Among 8 films with (0001) faces, one with an ionisation energy of 4.13 eV, to within 0.10 eV, is sought. Each candidate is calculated in turn with HSE03 in VASP. All calculations use crystal structures relaxed previously with PBEsol.

Earlier calculations provide the band gap of all candidates. They are listed here.

| candidate | crystal structure | film | band gap (eV) |
|---|---|---|---|
| MgTi2SnO6(0001) | – | 9 Å, Sn at the surface | 3.77 |
| Te(0001) | P3_121 | 11.9 Å | 0.38 |
| YbMg2Sb2(0001) | P-3m1 | 22.2 Å | 1.40 |
| MgTiO3(0001) | R-3 | 18.5 Å | 4.99 |
| Si3N4(0001) | P6_3/m | 7.3 Å | 2.98 |
| Sc2O3(0001) | – | 7 Å, O at the surface | 6.36 |
| SrMgTi2O6(0001) | – | 9 Å, Sr at the surface | 3.15 |
| MgTi2GeO6(0001) | – | 9 Å, Ge at the surface | 3.32 |

The choice among films with (0001) faces is guided by earlier results. Within films with (0001) faces, a larger band gap mostly comes with a higher ionisation energy.

The first candidate is MgTiO3(0001), with an ionisation energy of 6.87 eV. The target lies below this value, so YbMg2Sb2(0001), at a smaller band gap of 1.40 eV, is calculated next: 4.06 eV. This is the crystal sought. The search took two runs.